To find the biaxial strain in the (111) plane that brings the density of Ge3N4 (Fd-3m) to 6.19 g/cm³ (tolerance 0.02 g/cm³), we ran a series of PET-OMat-S calculations in UPET. Within this study, runs can be made at -1, 0, +1 and +2 % and at no other setting.

We started at 0 %, which gives 6.35 g/cm³.

At this stage the result was too high. It is known that stretching a crystal usually lowers its density, so +1 % was chosen next, giving 6.24 g/cm³.

That step was correct in direction but too short. At +2 %, further on, the result is 6.13 g/cm³.

Between the adjacent settings +1 % and +2 % the result passes through the target of 6.19 g/cm³, yet neither falls within the tolerance. +1 % gives the nearest value, 6.24 g/cm³. Interpolating linearly, the target would be met at about +1.5 %.